## Share of Te replaced by Se and the lattice parameter c of ScGeSbTe4 (R3m)

The task is to find the share of Te replaced by Se that brings the lattice parameter c of ScGeSbTe4 (R3m) to 13.750 Å. A deviation of up to 0.010 Å is accepted. We use rev-vdW-DF2 in VASP. Only the settings 0, 25, 62.5, 75 and 100 % are available for runs.

The search begins at 100 %, with a result of 13.300 Å. The search started from an extreme setting. That run gave a value that was too low. All remaining settings therefore lie on one side. The next choice was 62.5 %, which gave 13.754 Å. The value falls within the tolerance. The search took two runs in all. An interpolation between the runs gives about 62.8 % for exactly 13.750 Å.